The question here is which of 13 crystals of space group P3m1 has a volume per atom of 32.061 Å³, within 0.800 Å³. The volume per atom is calculated for one candidate at a time with PBEsol in VASP.

For all candidates, the known mean atomic mass is given in the following table.

| candidate | mean atomic mass (u) |
|---|---|
| Cu2Ag7Sn3 | 103 |
| Ga2In2Sb3P | 96 |
| Al2GaIn3Sb6 | 100 |
| Li4S3O | 17 |
| CaMgZnO3 | 30 |
| MgZn2Hg3Te6 | 127 |
| InCuAg | 95 |
| VGaC2 | 36 |
| MgMnO2 | 28 |
| MgCdHg8Se10 | 127 |
| Zn2BeCd3S6 | 56 |
| LaAl3O6 | 32 |
| AgAuPd2Ge2 | 110 |

As earlier results for crystals of space group P3m1 show, those with a higher mean atomic mass tend to have a larger volume per atom, which serves as a guide in choosing candidates. The first candidate is Zn2BeCd3S6, with a volume per atom of 21.059 Å³. To bring the value up, the next candidate is AgAuPd2Ge2, whose mean atomic mass is higher at 110 u. The result is 16.017 Å³. The result for AgAuPd2Ge2 moved away from the target, against the rule of thumb, so mean atomic mass is not all that counts. The search continues. With the value too low, MgZn2Hg3Te6 follows, having a higher mean atomic mass of 127 u. It gives 32.198 Å³. With this result inside the tolerance, the search among crystals ends after three runs.